Tuning the strain normal to the plane of MgTiBi2O6 (R-3) by biaxial strain in the (0001) plane

This entry tracks a search for the biaxial strain in the (0001) plane that brings the strain normal to the plane of MgTiBi2O6 (R-3) to 0.8 %, within 0.2 %, using PBEsol calculations in GPAW. Calculations are available only at the following settings: -3, -1.5, +1.5 and +3 %.

The first run, at +3 %, gives -1.3 %. The value so far is too low. Since a crystal that is stretched in a plane usually gets thinner across it, the next setting to try is -1.5 %, which gives 0.8 %. That is close enough to the target of 0.8 %, and the search ends.